Using LDA in VASP 6.6.1, we look for the share of S replaced by Se at which NaBiS2 (I4_1/amd) reaches a formation energy of -0.70 eV/atom, allowing a deviation of 0.01 eV/atom. Runs exist for 0, 25, 50, 75 and 100 % and for no other settings, so the question has to be answered on this grid.

The search begins at 0 %, where the value is -0.83 eV/atom. Since the first run, made at the end of the range, gave a value that was too low, every setting that could raise it lies on the same side. We take 25 % next and find -0.79 eV/atom. A straight line through the last two runs reaches the target at about 81 %. The nearest setting available is 75 %, which gives -0.72 eV/atom. Drawing a straight line through the last two results, we expect the target near 89 %. We run the closest available setting, 100 %, and obtain -0.70 eV/atom. This agrees with the target within the tolerance, which concludes the search.